The task: find one of 8 crystals of three elements whose refractive index is 1.97, within 0.05. We calculate candidates one by one with PBEsol in VASP 6.6.1.

Here is the band gap of each candidate, as known from earlier calculations.

| candidate | structure | band gap (eV) |
|---|---|---|
| Al3As2P | Imm2 | 1.31 |
| Be2TeSe | P-4m2 | 1.70 |
| LiNbO3 | R3c | 3.47 |
| CsReO4 | I4_1/amd | 4.16 |
| AlNO4 | I-4 | 5.82 |
| GaAlP2 | Pmc2_1 | 1.32 |
| BaSiO3 | Amm2 | 3.03 |
| Sc2AlN3 | Imm2 | 2.29 |

Earlier results for crystals of three elements show that those with a larger band gap mostly have a lower refractive index. We use this to guide the choice. The first candidate is Be2TeSe. Its refractive index comes out as 2.63. Above the target. Next comes BaSiO3, with a larger band gap of 3.03 eV. It gives 1.95. This crystal meets the target. No further calculation is needed.